Target: a volume per atom of 10.78 Å³ within 0.02 Å³ for Co11Ru (Pmm2). Variable: biaxial strain in the (001) plane. Calculations: MACE-MPA-0, MACE 0.3.16. The admissible settings are -3, -2, -1 and 0 %, and no others.

The first run is at 0 % and gives 11.17 Å³.

It is known that stretching a crystal usually gives it more volume. With the value too high, the search moves to -1 %, which gives 11.04 Å³.

The last two runs, joined by a straight line, put the target near -3.0 %. Run at -3 %, the closest available: 10.77 Å³.

The target is 10.78 Å³, and this result is within the tolerance. Total: three runs.